# Tuning the mean nearest-neighbour distance of InAgSe2 (I-42d) by biaxial strain in the (110) plane

This section determines the biaxial strain in the (110) plane for which the mean nearest-neighbour distance of InAgSe2 (I-42d) is 2.6165 Å within 0.0005 Å. All runs use r2SCAN in VASP 6.6.1. Runs are available at -0.5, 0, +0.5 and +1 % and at no intermediate or further settings.

The first calculation is done at 0 % and gives 2.6212 Å. It is known that stretching a crystal usually moves its atoms apart. With the current value too high, this points to -0.5 % as the next setting. The run gave 2.6167 Å. With 2.6167 Å at -0.5 %, the target is met after two runs.